At which pressure does Al5Cu (Pmmn) reach a lattice parameter b of 13.6541 Å, within 0.0200 Å? We settle this with r2SCAN calculations done in VASP 6.6.1. We can run the calculation at 0, 1.5, 3 and 4.5 GPa, but not at settings between these values.

The first run, at 3 GPa, gives 13.6162 Å. Our current value was too low. Physics helps here: pressure usually shortens the lattice parameters. That fixes the side of the next setting, 0 GPa, and the run there gave 13.7845 Å.

We now know the target falls between 0 GPa and 3 GPa. The run at 1.5 GPa, inside that range, gives 13.7036 Å. Settings 1.5 GPa and 3 GPa sit next to each other and their results enclose the target of 13.6541 Å. Neither is close enough to count. The nearer one is 3 GPa, which gave 13.6162 Å. Drawing a straight line between the two results, the target would be met at roughly 2.3 GPa.